We require a crystal, from 10 crystals of three elements, whose minimum direct gap is 3.328 eV (tolerance 0.100 eV). Each candidate is calculated in turn with the unnamed code at the B3LYP level. Relaxed structures from PBEsol served as the starting point for these calculations.

The mean atomic mass of each candidate is already known and is listed below.

| candidate | structure | mean atomic mass (u) |
|---|---|---|
| Zn3CdS4 | P3m1 | 54.6 |
| Al4As3P | Amm2 | 45.5 |
| TiSi3O8 | Cmmm | 21.7 |
| K2TeCl6 | Fm-3m | 46.5 |
| Sc2ZnO4 | spinel | 31.3 |
| ScAlN2 | C2/m | 25.0 |
| NbSbS4 | I-4 | 57.2 |
| In4As3P | Amm2 | 89.4 |
| ScNbS4 | I-4 | 44.4 |
| Zn3PbS4 | P3m1 | 66.4 |

The selection draws on earlier results for crystals of three elements, in which a higher mean atomic mass has mostly been accompanied by a smaller minimum direct gap. We began with TiSi3O8, which gives 3.898 eV. Being too high, this points towards a higher mean atomic mass. The candidate Sc2ZnO4, with a mean atomic mass of 31.3 u, gives 5.209 eV. The result for Sc2ZnO4 does not follow the trend with mean atomic mass, so the mean atomic mass is clearly not all that counts. Since the value is too high, the search moves to a higher mean atomic mass and takes NbSbS4 (57.2 u), which yields 1.433 eV. The straight line through the two latest results meets the target at a mean atomic mass of about 44.2 u. Among the remaining crystals ScNbS4, with 44.4 u, is closest, and its result is 3.354 eV. The result lies within tolerance of the target of 3.328 eV, so the search closes with this crystal.